Looking through crystals of space group P6/mmm for a set volume per atom

Which of 9 crystals of space group P6/mmm has a volume per atom of 14.0 Å³, within 0.2 Å³? The volume per atom is calculated with PBEsol in VASP, one candidate at a time.

We already know the mean atomic mass of all candidates. Here it is:

| candidate | mean atomic mass (u) |
|---|---|
| Sc2Ta2Al3 | 76.1 |
| YRu3Pb2 | 134.4 |
| Al2InBi3 | 132.6 |
| Mn3ZnGe2 | 62.6 |
| KAs4ClO6 | 39.2 |
| MgCo6Sn6 | 83.9 |
| CsC8 | 25.4 |
| TaGa2 | 106.8 |
| EuAg5 | 115.2 |

Earlier results for crystals of space group P6/mmm show a pattern. Those with a higher mean atomic mass mostly have a larger volume per atom. That helps steer the search.

First up is EuAg5, with a result of 20.3 Å³. The result is too high. The next pick is Mn3ZnGe2, with a lower mean atomic mass of 62.6 u. It returns 14.4 Å³. That is too high, so the next candidate should have a lower mean atomic mass. The choice is KAs4ClO6, whose mean atomic mass is 39.2 u. It gives 17.8 Å³. The guide misleads here. The result for KAs4ClO6 moved away from the target, showing that the mean atomic mass is not everything. We keep going. Since the value is too high, the next candidate is CsC8, whose mean atomic mass is lower (25.4 u). Result: 14.1 Å³. This crystal matches 14.0 Å³ closely enough. The search is over.